## Finding the strain along [100] under uniaxial stress that gives Sc2TaNbO8 (P2) a target uniaxial stress

This search looks for the strain along [100] under uniaxial stress that brings the uniaxial stress of Sc2TaNbO8 (P2) to 2.1 GPa within 0.4 GPa, using VASP with PBEsol. Calculations are possible at -2.4, -1.2, +1.2 and +2.4 %, and at no other settings.

We start at -1.2 % and get -1.8 GPa. Running +1.2 % next gives 1.9 GPa. This setting was chosen because the value was too low and more stretching needs more tensile stress. Since the value is within the tolerance, the workflow stops at this point.